Among 12 crystals that contain antimony, which one has a lattice thermal conductivity at 300 K of 31 W/(m K), within 1 W/(m K)? We calculate the lattice thermal conductivity at 300 K one candidate at a time with PET-OMAD-S in UPET 0.3.1. Earlier calculations provide the transverse speed of sound for all of the candidates, collected in this table:

```json
[
  {"candidate": "Al4SbAs3 (I-42m)", "transverse speed of sound (km/s)": 3.0},
  {"candidate": "B3SbAsP (Imm2)", "transverse speed of sound (km/s)": 4.3},
  {"candidate": "GaSb (zinc blende)", "transverse speed of sound (km/s)": 2.2},
  {"candidate": "Al2InSb3 (I-4m2)", "transverse speed of sound (km/s)": 2.3},
  {"candidate": "AlGa2SbP2 (I-4m2)", "transverse speed of sound (km/s)": 2.9},
  {"candidate": "Al4SbAsP2 (I-42m)", "transverse speed of sound (km/s)": 3.3},
  {"candidate": "AlIn2Sb3 (Imm2)", "transverse speed of sound (km/s)": 2.1},
  {"candidate": "In4SbP3 (P-43m)", "transverse speed of sound (km/s)": 2.3},
  {"candidate": "In4SbAsP2 (I-42m)", "transverse speed of sound (km/s)": 2.2},
  {"candidate": "SrMg2Sb2 (P-3m1)", "transverse speed of sound (km/s)": 2.4},
  {"candidate": "AlGa2Sb3 (I-4m2)", "transverse speed of sound (km/s)": 2.3},
  {"candidate": "Ga4SbAsP2 (I-42m)", "transverse speed of sound (km/s)": 2.8}
]
```

Earlier results for crystals that contain antimony show that a higher transverse speed of sound mostly goes with a higher lattice thermal conductivity at 300 K, and we use that to pick the next candidate.

Beginning with In4SbAsP2, we get a lattice thermal conductivity at 300 K of 14 W/(m K).

The value is too low. The next choice is therefore Al2InSb3, which has a higher transverse speed of sound of 2.3 km/s, and its result is 13 W/(m K).

The result for Al2InSb3 moved away from the target, against the rule of thumb, so the transverse speed of sound isn't the whole story. Still, the search goes on. Since that is too low, SrMg2Sb2, with a higher transverse speed of sound of 2.4 km/s, is next. Result: 6 W/(m K).

Contrary to the rule of thumb, SrMg2Sb2 ends up further from the target. Clearly more than the transverse speed of sound matters, but the search continues. We're below the target, so we pick AlGa2SbP2, whose transverse speed of sound of 2.9 km/s is higher. That gives 18 W/(m K).

The linear estimate from the last two results is a transverse speed of sound of about 3.4 km/s. Of those left, Al4SbAsP2 is nearest, with 3.3 km/s, and it comes out at 31 W/(m K).

That settles it: this crystal is the one we were looking for.